# A target mean nearest-neighbour distance among crystals that contain iron

We search 14 crystals that contain iron for a mean nearest-neighbour distance of 2.301 Å, within 0.020 Å. Candidates are calculated one by one with optB86b-vdW in VASP. The mean atomic mass is already known for each candidate.

```
candidate   structure  mean atomic mass (u)
FeCo2Pd          P2/m                  70.0
Ti2FeS4        spinel                  40.0
MnFePt6        P4/mmm                 160.2
MnFePd6        P4/mmm                  93.7
NbAlFe2       Heusler                  57.9
MnFeNi6        P4/mmm                  57.9
ZnCrFeNi         P4mm                  58.0
Cr2FeS4        spinel                  41.2
CrFeNiCu         P4mm                  57.5
Zr2FeNi3         R-3m                  69.1
NbFeTe2Se2      P-6m2                  93.6
FeNi2S4        spinel                  43.1
Fe3SnC          Pm-3m                  59.7
MnFeNi2Ge2      P-3m1                  62.2
```

Among crystals that contain iron, those with a higher mean atomic mass mostly have a larger mean nearest-neighbour distance, according to earlier results. The search follows this.

Starting with CrFeNiCu, we obtain 2.436 Å. This lies above the target. We move to a lower mean atomic mass and pick Ti2FeS4 (40.0 u). It gives 2.287 Å. The target was 2.301 Å, and this crystal meets it. We stop after two runs.